Among 13 crystals that contain sulfur, one with an effective hole mass of 1.18 mₑ is sought. The tolerance is 0.06 mₑ. Candidates are calculated one after another with PBE in GPAW. Before these calculations, all structures were relaxed with PBEsol. The band gap of each candidate is known from earlier calculations. The table lists these values.

| candidate | structure | band gap (eV) |
|---|---|---|
| Al2Ga2Bi2S9 | Pbam | 1.253 |
| KMnAgS2 | I-4m2 | 0.713 |
| Zn2CdTeS2 | P3m1 | 0.359 |
| HgPb3SeS3 | Pm | 0.299 |
| BeHg3S4 | P-43m | 0.481 |
| ZnAgPS4 | I-4 | 2.353 |
| MgBeCdS3 | P3m1 | 2.138 |
| Bi3SbTe3S3 | Cm | 0.705 |
| Mg4TeSe2S | P3m1 | 1.676 |
| Li5AgSO2 | P4/mmm | 2.567 |
| Cd3TeSeS | Cc | 0.555 |
| FeSeS | Pmn2_1 | 0.626 |
| ZrS2 | P2_1/c | 0.561 |

For crystals that contain sulfur, earlier results link band gap and effective hole mass. A higher value of one mostly comes with a higher value of the other. The choice of candidates follows this.

Candidate 1 is Zn2CdTeS2, with an effective hole mass of 0.23 mₑ. This is below the target. The next crystal is Mg4TeSe2S, whose band gap of 1.676 eV is larger. It gives 0.50 mₑ. Too low a value calls for a larger band gap. The next candidate is Li5AgSO2, at 2.567 eV. The result is 1.15 mₑ. This value is close enough to the target. No further crystal is checked.